## Finding the share of Si replaced by Ge that gives ZrHfCo4Si4 (Cmmm) the wanted density of states near the Fermi level

We look for the share of Si replaced by Ge that gives ZrHfCo4Si4 (Cmmm) a density of states near the Fermi level of 0.616 states/eV per atom, within 0.007 states/eV per atom. Each run is a PBEsol calculation in GPAW 26.7.0. You can run the calculation at 0, 25, 50, 75 and 100 %, but at no other setting.

First we calculate at 25 %. This gives 0.595 states/eV per atom. The result is below the target. To find the direction, we run at 50 %. This gives 0.628 states/eV per atom. Settings 25 % and 50 % sit next to each other. The target 0.616 states/eV per atom falls between their results. Neither is close enough. The nearer one is 50 %, with 0.628 states/eV per atom. Drawing a line between them, we reach the target at about 41 %.